Sr2SnO4 (I4/mmm): the biaxial strain in the (001) plane that gives the wanted minimum direct gap

For Sr2SnO4 (I4/mmm), the biaxial strain in the (001) plane giving a minimum direct gap of 2.815 eV (within 0.010 eV) is determined by a series of LDA (VWN) runs in FLEUR MaX-R8.1. Prior to these calculations, the structures had been relaxed with PBE. No settings other than -1.5, -0.75, 0, +0.75 and +1.5 % were considered in the runs.

At -1.5 %, the first run yields 2.945 eV. Since the value at the extreme setting was already too high, the search is limited to the settings on one side. 0 % is tried next and gives 2.818 eV. This result lies within the tolerance, so no further runs are made.